Finding the strain along [110] under uniaxial stress that gives La2Zr2O7 (Fd-3m) the wanted band gap

Goal: find the strain along [110] under uniaxial stress at which the band gap of La2Zr2O7 (Fd-3m) reaches 3.768 eV, within 0.007 eV. Calculations with LDA in CP2K answer this. Structures were relaxed beforehand with PBEsol. Possible settings: -3, -2, -1 and 0 % only.

Run one is at 0 % and gives 3.850 eV. −1 % comes next, because the first run, made at an extreme setting, gave too high a value and left settings on one side only. Result: 3.817 eV. The step helped but fell short. Continuing to −2 % gives 3.772 eV. Close enough to 3.768 eV, and the search stops here.